The question was at which biaxial strain in the (0001) plane the minimum direct gap of MgTiO3 (R-3) reaches 3.486 eV, within 0.005 eV. We answered it with PBE calculations in VASP 6.6.1. The possible settings were -2, -1, 0, +1 and +2 %, and runs were restricted to these.

A first run was made at 0 % and gave 3.556 eV.
The value was above the target. Since the direction was not yet known, we tried −1 % next and got 3.577 eV.
Wrong direction. We switched to the other side with a run at +2 %, which gave 3.483 eV.
That result met the target of 3.486 eV, and no further runs were made.
Interpolating between the runs put the exact value of 3.486 eV at about +1.92 %.